At which pressure does CsCl (rock salt) attain a density of 4.076 g/cm³, within 0.040 g/cm³? r2SCAN calculations in VASP address this. The accessible settings are limited to 0, 2, 4 and 6 GPa.

The first run, at 0 GPa, gives 3.256 g/cm³. The value so far is too low. Since pressure raises the density, the next run uses 2 GPa and gives 3.616 g/cm³. Next comes 4 GPa, the setting closest to the linear estimate of about 4.6 GPa. It gives 3.879 g/cm³. Following a straight line through the latest pair of runs points to roughly 5.5 GPa. The calculation at 6 GPa returns 4.092 g/cm³. Since this matches the target of 4.076 g/cm³ within the tolerance, no further runs are needed.